We search 10 crystals of space group P3m1 for a shear modulus of 14.4 GPa, within 1.0 GPa. The calculations use PBE in VASP. One candidate is done at a time. Each candidate has a known volume per atom from earlier work. The values are these:

```json
[
  {"candidate": "ZnCdO2", "volume per atom (Å³)": 14.641},
  {"candidate": "AlIn3N4", "volume per atom (Å³)": 14.681},
  {"candidate": "TaNbSi", "volume per atom (Å³)": 17.726},
  {"candidate": "AlInB2N4", "volume per atom (Å³)": 9.439},
  {"candidate": "Zn3TeSeS", "volume per atom (Å³)": 24.323},
  {"candidate": "Mg3Zn2CdTe6", "volume per atom (Å³)": 33.098},
  {"candidate": "AlGa2N3", "volume per atom (Å³)": 11.384},
  {"candidate": "HgSiPN", "volume per atom (Å³)": 17.748},
  {"candidate": "In2BAs3", "volume per atom (Å³)": 24.296},
  {"candidate": "Zn2SeS", "volume per atom (Å³)": 21.884}
]
```

Among crystals of space group P3m1, earlier results link the two properties. When the volume per atom is larger, the shear modulus is mostly lower. The choice follows this.

1. The first candidate is Zn3TeSeS. Its shear modulus comes out at 26.2 GPa.
2. The last result is too high. So a crystal with a larger volume per atom is next: Mg3Zn2CdTe6, with 33.098 Å³. It gives 14.6 GPa.

The result is within the tolerance. The search ends with this crystal.